# Locating the biaxial strain in the (001) plane at which Al8Cu3Ir (C222) attains a prescribed volume per atom

This section follows a search for the biaxial strain in the (001) plane that gives Al8Cu3Ir (C222) a volume per atom of 15.384 Å³, within 0.020 Å³, the volume per atom being calculated with PBE in VASP 6.6.1. The search is confined to the settings 0, +1, +2 and +3 %, since these are the only ones at which a run can be made.

At +2 %, the starting point, the result is 15.541 Å³. It is known that stretching a crystal usually gives it more volume. With the current value too high, this fixes the side on which the search must continue, and the run with +1 % returned 15.391 Å³. That is close enough to 15.384 Å³, so no further run is needed.